### Mean nearest-neighbour distance of FeNiSi2 (P2_1) and the biaxial strain in the (001) plane required for a given value

The task is to find the biaxial strain in the (001) plane at which FeNiSi2 (P2_1) has a mean nearest-neighbour distance of 2.276 Å, to within 0.003 Å. The answer is sought through PBE calculations in VASP 6.6.1. Only the settings -4.5, -3, -1.5 and 0 % may be used for the runs.

A first run at 0 % gives 2.312 Å.
It is known that stretching a crystal usually moves its atoms apart. With the current value too high, the appropriate next setting is therefore -3 %, giving 2.276 Å.
That result lies within the tolerance, and the search is complete.